**Finding a crystal with a wanted shear modulus among crystals with the zinc-blende structure**

The task is to pick from 14 crystals with the zinc-blende structure the one whose shear modulus is 105.6 GPa, to within 4.0 GPa. Each candidate in turn is calculated with PBE+D3(BJ), using VASP.

Each candidate's mean nearest-neighbour distance, taken from earlier calculations:

| candidate | mean nearest-neighbour distance (Å) |
|---|---|
| MgTe | 2.776 |
| GaP | 2.358 |
| GaAs | 2.460 |
| MgS | 2.435 |
| CdS | 2.539 |
| InAs | 2.647 |
| InN | 2.172 |
| BP | 1.951 |
| AlSb | 2.666 |
| HgSe | 2.678 |
| ZnSe | 2.452 |
| CdO | 2.215 |
| ZnS | 2.329 |
| CdSe | 2.651 |

A guide for crystals with the zinc-blende structure: when the mean nearest-neighbour distance is larger, the shear modulus is mostly lower. Earlier results show this.

The first calculation, for MgS, gives a shear modulus of 18.6 GPa. This lies below the target. We move to a smaller mean nearest-neighbour distance and pick BP (1.951 Å). It gives 169.2 GPa. A straight line through the last two results puts the target at a mean nearest-neighbour distance of about 2.155 Å. The closest remaining candidate is InN, at 2.172 Å. It gives 50.3 GPa. The search ends without a match. By the results so far and the search rule, the wanted crystal should have a mean nearest-neighbour distance between 1.951 Å and 2.172 Å. No untried candidate lies in that range. The closest result was InN's, at 50.3 GPa.